**Finding the pressure at which CdAu3 (Cu3Au type) has the wanted volume per atom**

At which pressure does CdAu3 (Cu3Au type) reach a volume per atom of 17.846 Å³, within 0.070 Å³? We settle this with PBE calculations done in GPAW. The available settings are 0, 3, 6 and 12 GPa, and any answer must come from this list.

The first run, at 0 GPa, gives 18.661 Å³.
Our current value was too high. Physics helps here: pressure lowers the volume per atom. That fixes the side of the next setting, 3 GPa, and the run there gave 18.220 Å³.
Taking a straight line through the last two runs, we expect the target near 5.5 GPa. The run at 6 GPa, the nearest setting available, gives 17.841 Å³.
This is within the tolerance. The search ends at 6 GPa, with 17.841 Å³, after three runs in total.

All runs mentioned above appear in the table below, in the same order in which they were made.

| pressure (GPa) | volume per atom (Å³) |
|---|---|
| 0 | 18.661 |
| 3 | 18.220 |
| 6 | 17.841 |